We search 13 crystals of three elements for one with an effective electron mass of 0.59 mₑ within 0.05 mₑ, calculating effective electron mass with AM05 in VASP for one candidate at a time. Input structures were relaxed with PBE in a separate step.

From earlier calculations, the candidates have the following minimum direct gaps:

```
candidate         minimum direct gap (eV)
Ba2MgBr6 (P-3m1)                    3.316
TaSbO5 (Pm)                         1.792
Hf4SeS7 (R3m)                       0.502
AlIn2N3 (P3m1)                      0.338
Y3In2N5 (R-3m)                      1.669
Ti3N2O3 (Cmc2_1)                    1.794
TaVO5 (Cm)                          1.716
Hf2SiN4 (Cc)                        2.367
ZrGeO4 (P-4m2)                      1.015
Si2GeO6 (C222)                      4.395
Zn6SeS5 (P3m1)                      1.482
Sc5AlN6 (P31m)                      0.669
Cs2BrCl (P4mm)                      4.416
```

Earlier results for crystals of three elements show that a larger minimum direct gap mostly accompanies a larger effective electron mass. This trend guides the choice of candidates.

1. Initial candidate: Ba2MgBr6, with 0.43 mₑ.
2. The value falls short of the target. Si2GeO6, whose minimum direct gap is larger at 4.395 eV, is calculated next. It gives 0.56 mₑ.

This is the crystal that was sought, and the search ends.